Calculations with PET-OMat-S in UPET 0.3.1 are used to determine the biaxial strain in the (010) plane at which the density of Mg2As2O7 (C2/m) comes to 3.74 g/cm³, within a tolerance of 0.01 g/cm³. The calculations, however, can only be carried out at -3, -1.5, 0, +1.5 and +3 %, and at no other settings.

At -1.5 %, the initial run gives a value of 3.86 g/cm³.

The result up to this point is too high. It is known that stretching a crystal usually lowers its density, so the setting has to be shifted accordingly, and with 0 % the calculation gives 3.81 g/cm³.

The linear estimate based on the two most recent runs is about +2.1 %. Since +1.5 % is the nearest setting available, we calculate there and find 3.75 g/cm³.

With this result inside the tolerance, the search stops, having taken three runs in total.